Which of 9 crystals of space group P-42_1m has a volume per atom of 10.590 Å³, within 0.800 Å³? The volume per atom is calculated for one candidate at a time, with PBE in VASP 6.6.1. The candidates and their known values of the mean atomic mass are given below.

```
candidate	mean atomic mass (u)
HfGeO4	53
NbVO4	35
MnCu2SnSe2S2	65
SiGeO4	27
BaLi2SnSe4	73
Ta2VO6	57
TlBiF4	82
HfSnS4	71
YAgTe2	113
```

The choice here is guided by earlier results for crystals of space group P-42_1m: a higher mean atomic mass mostly comes with a larger volume per atom. We start with BaLi2SnSe4, which gives 30.640 Å³. Too high. A lower mean atomic mass should help, so SiGeO4 (27 u) comes next and yields 8.866 Å³. Next comes NbVO4, whose mean atomic mass of 35 u is closest to the linear estimate of 31 u. Its result is 11.113 Å³. The result is close enough to 10.590 Å³, so this crystal is the one the search was looking for.